The question is which of 13 crystals of space group Pmmm that contain oxygen has a mean nearest-neighbour distance of 2.235 Å. A tolerance of 0.020 Å is allowed. Each candidate is calculated one at a time with PBE in Quantum ESPRESSO 7.5.

The table below lists the known mean atomic mass of each candidate.

| candidate | mean atomic mass (u) |
|---|---|
| Cr3SnO8 | 33.56 |
| BaSrHfSnO6 | 61.81 |
| Si3SnO8 | 27.58 |
| MgFeO2 | 28.04 |
| CdCoO2 | 50.84 |
| ZrHfTiGeO8 | 43.18 |
| BaSrHfTiO6 | 54.73 |
| Cr3SiO8 | 26.01 |
| Ge3SnO8 | 38.72 |
| Si2GeSnO8 | 31.29 |
| Si3GeO8 | 23.74 |
| Cr3GeO8 | 29.72 |
| TiGeO4 | 30.75 |

Among crystals of space group Pmmm that contain oxygen, a higher mean atomic mass mostly goes with a larger mean nearest-neighbour distance. Earlier results show this. We use it to pick the next candidate. ZrHfTiGeO8 is calculated first. Its mean nearest-neighbour distance is 1.984 Å. Too low. The next candidate needs a higher mean atomic mass. We take BaSrHfSnO6, at 61.81 u. The result is 2.247 Å. This crystal meets the target of 2.235 Å. The search stops here.